Calculations with PBE in VASP are used to identify which of 12 crystals of three elements has a mean nearest-neighbour distance of 1.98 Å, to within 0.04 Å. They are done one candidate at a time. For all candidates, the mean atomic mass is known in advance:

| candidate | structure | mean atomic mass (u) |
|---|---|---|
| Y4As2Te3 | P-43m | 98.70 |
| ScInSe3 | P6_3/mmc | 79.34 |
| Ga3BiN2 | I-4m2 | 74.36 |
| ZrSiC2 | Pm | 35.83 |
| KTlF3 | Fm-3m | 60.09 |
| Ga8SbP7 | Cm | 56.02 |
| Ba2PdO3 | Immm | 71.51 |
| InAuSn | I4mm | 143.50 |
| GaInSe2 | P2/m | 85.62 |
| Al6CoIr5 | Cmmm | 98.49 |
| ScZr3Al12 | P4mm | 40.15 |
| MgTiO3 | Pnma | 24.03 |

The choice is guided by earlier results for crystals of three elements, which show that those with a higher mean atomic mass mostly have a larger mean nearest-neighbour distance.

For Ga3BiN2, taken first, the result is 2.18 Å. The result exceeds the target. The next candidate therefore has a lower mean atomic mass: KTlF3 (60.09 u), which gives 2.48 Å. The calculation for KTlF3 does not follow the rule of thumb, since it moved away from the target. The mean atomic mass alone is therefore not decisive, and the search continues. Since the value lies above the target, MgTiO3 follows, with its lower mean atomic mass of 24.03 u. It yields 1.99 Å. The result falls within the tolerance, and the search among the crystals stops here after three runs.